The thickness of a film with (11-20) faces required for a chosen electron affinity in InN (wurtzite)

In this exercise, the thickness of a film with (11-20) faces is varied until the electron affinity of InN (wurtzite) equals 4.864 eV within 0.002 eV. The values are calculated with PBEsol using VASP. The admissible settings for a run are 5.3, 7.1, 8.8 and 10.6 Å. No other values can be treated.

At 10.6 Å, the initial run gives 5.018 eV. The first run was made at the extreme setting, and the value obtained is too high. Only settings on one side remain, so 8.8 Å is taken next. It gives 4.992 eV.

Since the last step moved toward the target without reaching it, we continue to 7.1 Å, where the result is 4.865 eV. This agrees with the target within the tolerance, and the search concludes.